At which strain along [001] under uniaxial stress does the band gap of Ga4Hg11P4Cl16 (C2/m) come to 2.114 eV, within 0.005 eV? Calculations with LDA in the unnamed code are used to answer this. Results can be obtained for -2, -1, 0, +1 and +2 %, and for no setting in between or beyond.

Starting at +2 %, the result is 2.037 eV. Starting from an extreme setting gave a value that is too low. That leaves settings on one side only, and the next run, with +1 %, gives 2.067 eV.

The last two runs define a straight line that meets the target at about −0.6 %. Running at the nearest available setting, −1 %, gives 2.115 eV. This is within the tolerance, and the search ends here.